Picking one of the sheets that contain selenium by its in-plane Young's modulus

The goal is an in-plane Young's modulus of 101.5 N/m, within 3.0 N/m. The candidates are 10 sheets that contain selenium. We compute them one by one using LDA in the unnamed plane-wave code. The table below lists the mean nearest-neighbour distance for each candidate. These values come from earlier calculations.

| candidate | mean nearest-neighbour distance (Å) |
|---|---|
| ZrSnSe4 | 2.6634 |
| MoSeS | 2.4209 |
| WSeS | 2.4280 |
| Sn2Se3S | 2.6349 |
| SnSeS | 2.6000 |
| Sn4SeS7 | 2.5640 |
| TaSeS | 2.4823 |
| SnSe2 | 2.6887 |
| WSe2 | 2.5074 |
| InBiSe3 | 2.7416 |

Here is a rule of thumb for sheets that contain selenium. When the mean nearest-neighbour distance is larger, the in-plane Young's modulus is mostly lower. Earlier results support this, and we use it to choose.

Take Sn4SeS7 first. It gives 71.3 N/m. The value is below the target. Next comes a crystal with a smaller mean nearest-neighbour distance: TaSeS, at 2.4823 Å. Its result is 102.7 N/m. This is close enough to 101.5 N/m. So this crystal is the one we wanted.